# A hunt through point defects in crystals that contain nitrogen for a target change in volume per atom

Among 16 point defects in crystals that contain nitrogen, we calculate the change in volume per atom of one candidate at a time with LDA in Quantum ESPRESSO, looking for one within 0.300 % of 5.254 %. Earlier calculations already give the distance to the site's neighbours of each candidate, as listed below.

```
candidate   crystal structure                      defect  mean distance to neighbours (Å)
ZrTiN2                   R-3m                      25% Pb                           2.3916
TiWN                       Cm                    16.7% Zr                           2.1646
GaIn5As3N3               P31m                      20% Ge                           2.4204
YN                  rock salt                    12.5% Sr                           2.5127
ScGaN2                   R-3m  Si-doped, cell of 28 atoms                           2.4878
ScAlInN3                 P3m1   O-doped, cell of 24 atoms                           2.2005
Al3Ga3P4N2                 Cm                    16.7% Cd                           2.1783
TaNb3N4                  Pmm2                    16.7% Sb                           2.3500
HfTiN2                 P4/mmm                       25% W                           2.1537
HfN                 rock salt  Sn-doped, cell of 32 atoms                           2.2664
Al5Ga3N8                   Cm  Ge-doped, cell of 32 atoms                           1.9515
Y3Al2InN6                P31m                     16.7% O                           2.1702
AlIn3N4                  P3m1   C-doped, cell of 32 atoms                           2.1217
HfWN                     P31m                     16.7% C                           2.1538
ScInN2                   Pmmn                    12.5% Mg                           2.2551
TaWN2                   P-6m2                       25% O                           2.4269
```

The choice is guided by a pattern seen earlier in point defects in crystals that contain nitrogen. Those whose distance to the site's neighbours is larger mostly have a larger change in volume per atom.

1. We start with TaNb3N4 with 16.7% Sb, which comes out at 2.880 %.
2. That is too low, so the next pick has a larger distance to the site's neighbours: Si-doped ScGaN2, at 2.4878 Å. It gives 7.027 %.
3. The linear estimate from the last two results is a distance to the site's neighbours of about 2.4289 Å. That makes TaWN2 with 25% O, with 2.4269 Å, the nearest remaining match, and it gives 10.125 %.
4. So TaWN2 with 25% O went the wrong way. The rule of thumb does not always hold, and the distance to the site's neighbours is only part of the picture. To bring the value down, ZrTiN2 with 25% Pb was calculated next, its distance to the site's neighbours being 2.3916 Å and thus smaller. The result was 5.339 %.

So this is the crystal we set out to find, and it took four runs to get there.